For Mg4TeSeS2 (P3m1), the biaxial strain in the (0001) plane is varied until the band gap comes to 1.09 eV, within 0.02 eV. The calculations use PBE in Quantum ESPRESSO. No settings other than -4.5, -3, -1.5 and 0 % can be run.

The search begins at 0 %, which gives 1.33 eV.

Too high at the extreme setting, so the next run moves inward. At -3 % the result is 1.09 eV.

This matches the target within tolerance. Two runs in total.